A search of crystals that contain tellurium for a given elastic constant C33

The target is an elastic constant C33 of 64.1 GPa, within 1.0 GPa, among 9 crystals that contain tellurium. Calculations with HSE06 in the unnamed plane-wave code were done for one candidate at a time.

Earlier calculations give the mean nearest-neighbour distance for every candidate, as shown in the following table.

\begin{tabular}{lrr}
\hline
candidate & structure & mean nearest-neighbour distance (Å) \\
\hline
CaAl2Te4 & P-42m & 2.6975 \\
MgHgTe2 & I-42d & 2.8087 \\
Zn2AlAgTe4 & I-42m & 2.6582 \\
Zn2AlAuTe4 & I-42m & 2.6534 \\
Al2CdTe4 & P-42m & 2.6720 \\
NaZn2AlTe4 & I-42m & 2.6822 \\
MgTe & R3m & 2.7981 \\
Mg2Cd3Te5 & I-4m2 & 2.8157 \\
SrMnTeO6 & P312 & 1.9697 \\
\hline
\end{tabular}

The choice of candidates was guided by earlier results for crystals that contain tellurium, in which a larger mean nearest-neighbour distance is mostly accompanied by a lower elastic constant C33.

The calculation for NaZn2AlTe4, the first candidate, gives 48.2 GPa. The result falls short of the target, so Zn2AlAuTe4 was chosen for its smaller mean nearest-neighbour distance (2.6534 Å). It gives 70.3 GPa. The value is above the target, so the next candidate has a larger mean nearest-neighbour distance. This is Al2CdTe4 (2.6720 Å), which gives 43.6 GPa. The value is below the target, so the next candidate has a smaller mean nearest-neighbour distance. This is Zn2AlAgTe4 (2.6582 Å), which gives 64.6 GPa. As this falls within the tolerance, this crystal is the one sought, and no further crystals were examined.